Worked example: tuning the density of states near the Fermi level of VWS4 (single layer) through the biaxial strain in its plane

For VWS4 (single layer), we look for the biaxial strain in its plane at which the density of states near the Fermi level comes to 0.434 states/eV per atom, allowing a deviation of 0.004 states/eV per atom. Each run uses r2SCAN in GPAW. The crystal structures used here had previously been relaxed with PBE. Calculations are available only at the following settings: -3, -1.5, 0, +1.5 and +3 %.

A first calculation at 0 % returns 0.450 states/eV per atom. Because the result is too high and one run gives no direction, we add a run at +3 %, which yields 0.422 states/eV per atom. Drawing a straight line through the last two points gives an estimate of about +1.7 %. We run the nearest setting, +1.5 %, and get 0.434 states/eV per atom. Since this result is within the tolerance of the target, no further run is needed.

All of the runs discussed in the steps above are summarised in the table that follows, in the order they were made.

```
strain (%)  DOS within 0.2 eV of the Fermi level (states/eV per atom)
0                                                               0.450
3                                                               0.422
1.5                                                             0.434
```